Which share of Fe replaced by Mn gives Fe (bcc) a density of states near the Fermi level of 0.97 states/eV per atom, to a tolerance of 0.06 states/eV per atom? Runs with LDA in SIESTA settle the question. The geometries were taken from an earlier relaxation with PBEsol. Runs can be performed only at 0, 25, 50 and 100 %.

The search begins at 50 %, which gives 1.38 states/eV per atom. Since the result is too high and its trend with the setting is not yet known, a further run follows at 0 %, with 0.97 states/eV per atom. That result lies within the tolerance, and the search is complete.